### Finding the pressure at which Ti3SbO2 (P-3m1) reaches a given volume per atom

Problem: find the pressure for which the volume per atom of Ti3SbO2 (P-3m1) equals 12.268 Å³ within a tolerance of 0.040 Å³. Calculations use LDA+U in the unnamed plane-wave code. Consider only 0, 3, 6, 9 and 12 GPa, since runs at any other setting are not possible here.

A first calculation at 6 GPa gives 12.061 Å³.

With the value too low, the next setting is chosen on the side indicated by the fact that pressure lowers the volume per atom. This is 0 GPa, and the result is 12.449 Å³.

From the last two runs, a linear estimate gives 2.8 GPa. The run at the nearest setting, 3 GPa, yields 12.247 Å³.

The tolerance is satisfied, and the search is complete.